The study seeks the strain along [1-100] under uniaxial stress at which InP (wurtzite) has a transverse strain of 0.208 %, within 0.040 %. We run PBE in CP2K to find it. Runs are available at -1.6, -0.8, +0.8 and +1.6 % and at no other setting.

We start at +0.8 % and obtain -0.208 %. It is known that a crystal that is stretched in one direction usually shrinks across it. As the present result is too low, the search continues with -0.8 % and finds 0.211 %. This falls inside the tolerance, and no further run is needed. Interpolating between the runs, we expect exactly 0.208 % at about -0.789 %.